# Choosing the pressure that gives ZrMn4Al8 (I4/mmm) a wanted mean nearest-neighbour distance

The task is to find the pressure that gives ZrMn4Al8 (I4/mmm) a mean nearest-neighbour distance of 2.546 Å. The result may differ from the target by 0.002 Å. Each run uses PET-OMat-S in UPET 0.3.1. Runs can be carried out at 0, 2, 4, 6 and 8 GPa and at no other settings.

The search starts at 4 GPa. The result is 2.534 Å.

The last value was too low. It is known that pressure usually brings the atoms closer together. We therefore try 2 GPa. With this setting the result is 2.545 Å.

The result lies within the tolerance. The search took two runs in total.